Finding the strain along [001] under uniaxial stress that gives PtSi (Pnma) a chosen volume per atom

We want to find the strain along [001] under uniaxial stress at which PtSi (Pnma) has a volume per atom of 15.422 Å³, give or take 0.009 Å³. To get there we run PET-OMat-S calculations in UPET. The list of possible settings is short: 0, +1, +2 and +3 %. Nothing outside that list can be run.

First we try 0 %. The result is 15.309 Å³. The value so far is too low. We know that stretching a crystal usually gives it more volume, so the next setting should be on the side this points to. That is +2 %, and it gives 15.427 Å³. That falls within the tolerance, so we are done.